At which strain along [100] under uniaxial stress does the minimum direct gap of SiGeO4 (Cmmm) come to 2.663 eV, within a tolerance of 0.010 eV? To answer this, a series of PBE calculations was run in the unnamed code. Calculations are available only at -2.4, -1.2, 0, +1.2 and +2.4 %, so the answer can be given only in terms of these settings.

Starting at 0 %, the first run returns 2.716 eV. This value is above the target, and to find out which way to proceed a second run is made at -1.2 %, which gives 2.770 eV. A straight line through the last two runs reaches the target at about +1.2 %. The nearest available setting is +1.2 %, which gives 2.664 eV. With this value inside the tolerance, the search is complete, having taken three runs in total.